**Finding the isotropic strain that gives CdSe (wurtzite) a chosen volume per atom**

Using PBE in the unnamed plane-wave code, we determine the isotropic strain at which CdSe (wurtzite) attains a volume per atom of 29.19 Å³, to within 0.10 Å³. We compute this quantity only at -3, -2.4, -1.8, -1.2, -0.6 and 0 %.

The search begins at 0 %, which yields 29.75 Å³. The value so far is too high. Since a stretched lattice has more volume per atom, the next run uses −1.2 %, which gives 28.70 Å³.

Drawing a straight line through the two latest results places the target at about −0.64 %. At the nearest setting, −0.6 %, we find 29.22 Å³. This result lies within the tolerance, and the search ends.